My aim was a crystal with a band gap of 4.42 eV, within 0.10 eV, chosen from 10 crystals that contain hydrogen. I calculated each candidate's band gap in turn with HSE06 in Quantum ESPRESSO. The structures themselves come from an earlier relaxation with PBE. I started from the known mean atomic mass of each candidate:

| candidate | structure | mean atomic mass (u) |
|---|---|---|
| YH3 | ReO3 type | 22.98 |
| H4NF | P6_3mc | 6.17 |
| NaH | rock salt | 12.00 |
| KBH4 | F-43m | 8.99 |
| SrH2 | fluorite | 29.88 |
| KH | rock salt | 20.05 |
| MgH2 | Pbcn | 8.77 |
| PH4F | P6_3mc | 9.00 |
| MgH4Cl2O2 | C2/m | 14.58 |
| RbKH2 | P4/mmm | 31.65 |

Earlier results offer a useful hint for crystals that contain hydrogen. Those with a higher mean atomic mass mostly have a smaller band gap, so I chose with that in mind. I began with MgH2 and got 4.77 eV. That is too high, so next comes a crystal with a higher mean atomic mass: PH4F, with 9.00 u. It gives 6.95 eV. The rule of thumb failed for PH4F, whose result moved away from the target. So the mean atomic mass is only part of the picture, and I continued. Since the value is too high, I chose KH, with a mean atomic mass of 20.05 u, which is higher. The result is 4.46 eV. So this is the crystal the search was meant to find.